### A screen of crystals that contain tellurium for a desired effective hole mass

The aim is to identify, among 10 crystals that contain tellurium, one with an effective hole mass of 0.133 mₑ within 0.007 mₑ, and to this end the candidates are calculated one at a time with SCAN in VASP. Earlier calculations have already provided the band gap for every candidate, and these values are collected below.

| candidate | structure | band gap (eV) |
|---|---|---|
| K3SbTe4 | I-43m | 0.552 |
| Cd4TeSe2S | Pm | 0.612 |
| Al2CuAgTe4 | I-42m | 0.902 |
| SrTe | rock salt | 2.133 |
| NaCdCuTe2 | P-4m2 | 0.556 |
| ScAuTe2 | R-3m | 0.397 |
| TaAu3Te2S2 | Cmm2 | 0.810 |
| Ca2TeS | P4/mmm | 2.193 |
| CaTe | rock salt | 1.949 |
| AlGaCuAgTe4 | I-4 | 0.302 |

Among crystals that contain tellurium, a larger band gap has mostly gone together with a larger effective hole mass in earlier results, which provides a guide for the search.

The search begins with Cd4TeSe2S, whose effective hole mass comes out as 0.242 mₑ. The result lies above the target, so the next candidate should have a smaller band gap. This is AlGaCuAgTe4, whose band gap is 0.302 eV, and it yields 0.135 mₑ. It follows that this is the crystal being looked for, found after two runs.